Screening crystals that contain iron for a chosen mean nearest-neighbour distance

This part of the report searches 15 crystals that contain iron for one with a mean nearest-neighbour distance of 1.997 Å, within 0.030 Å, and the mean nearest-neighbour distance of each candidate is calculated in turn with PBE in VASP.

Each candidate is listed below together with its mean atomic mass, which was known in advance.

```json
[
  {"candidate": "FeCo2 (P-3m1)", "mean atomic mass (u)": 57.9},
  {"candidate": "FeO (C2/m)", "mean atomic mass (u)": 35.9},
  {"candidate": "ZnFe2Ge (P4/mmm)", "mean atomic mass (u)": 62.4},
  {"candidate": "MgFe2O4 (spinel)", "mean atomic mass (u)": 28.6},
  {"candidate": "MnFe4Ni3Pd2 (P4mm)", "mean atomic mass (u)": 66.7},
  {"candidate": "Fe4CoPt3 (I4/mmm)", "mean atomic mass (u)": 108.4},
  {"candidate": "FeNi9 (P-6m2)", "mean atomic mass (u)": 58.4},
  {"candidate": "Fe2Co3Pt3 (P-4m2)", "mean atomic mass (u)": 109.2},
  {"candidate": "Fe2CoO4 (spinel)", "mean atomic mass (u)": 33.5},
  {"candidate": "FeMo2 (Fmmm)", "mean atomic mass (u)": 82.6},
  {"candidate": "Fe3Re (P6_3/mmc)", "mean atomic mass (u)": 88.4},
  {"candidate": "Cr3FeO6 (R3)", "mean atomic mass (u)": 30.8},
  {"candidate": "FeNi2 (I4/mmm)", "mean atomic mass (u)": 57.7},
  {"candidate": "FeCo (P2_1/m)", "mean atomic mass (u)": 57.4},
  {"candidate": "Fe2Co2NiPd (P4/mmm)", "mean atomic mass (u)": 65.8}
]
```

Previous results for crystals that contain iron reveal a tendency for a higher mean atomic mass to accompany a larger mean nearest-neighbour distance, and the candidates were chosen with this in mind.

Starting with ZnFe2Ge, the mean nearest-neighbour distance comes out as 2.480 Å.

Since the result is too high, I chose a crystal with a lower mean atomic mass next, namely MgFe2O4 (28.6 u), and it gives 2.007 Å.

This meets the target of 1.997 Å within the tolerance, so the search ends with this crystal after two runs.